## Setting the density of WMoTe2S2 (P3m1) by biaxial strain in the (0001) plane

The aim here is to find the biaxial strain in the (0001) plane at which WMoTe2S2 (P3m1) has a density of 8.37 g/cm³, give or take 0.02 g/cm³. Each run uses PBE+D3(BJ) in VASP 6.6.1. For this, the options are -3, -2, -1 and 0 %, with nothing outside that list.

Run one is at 0 % and comes out at 8.11 g/cm³. -1 % comes next, because the value is too low and stretching a crystal usually lowers its density. This run gives 8.24 g/cm³. The last two runs, joined by a straight line, suggest about -2.0 %. At -2 %, the nearest setting on offer, the result is 8.37 g/cm³. This is close enough to 8.37 g/cm³, and the search ends.

For reference, the runs described so far are collected below in the order in which they were made.

| strain (%) | density (g/cm³) |
|---|---|
| 0 | 8.11 |
| -1 | 8.24 |
| -2 | 8.37 |